The question was which pressure gave SrCaTi2O6 (P4/mmm) a lattice parameter c of 7.7281 Å, within 0.0040 Å. It was answered with calculations using r2SCAN in VASP. Runs were possible only at the following settings: 0, 1.5, 3 and 6 GPa.

Starting at 0 GPa, the calculated value was 7.7694 Å. The current value was too high, and pressure usually shortens the lattice parameters. Accordingly, 3 GPa was chosen as the next setting. Its run gave 7.7299 Å. With the result within the tolerance around the target of 7.7281 Å, the search was complete after two runs.